To find at which biaxial strain in the (100) plane the density of Si2GeO6 (C222) comes to 2.75 g/cm³, within 0.01 g/cm³, we ran calculations with CHGNet 0.3.0 in the chgnet package. The available settings are limited to -3, -1.5, 0, +1.5 and +3 %, and no runs are possible between or beyond them.

A first run at 0 % gives 2.78 g/cm³. With the result too high, the choice of the next setting follows from the fact that stretching a crystal usually lowers its density. Running +1.5 % gives 2.74 g/cm³. That is within the accepted range of the target, so the search finishes here.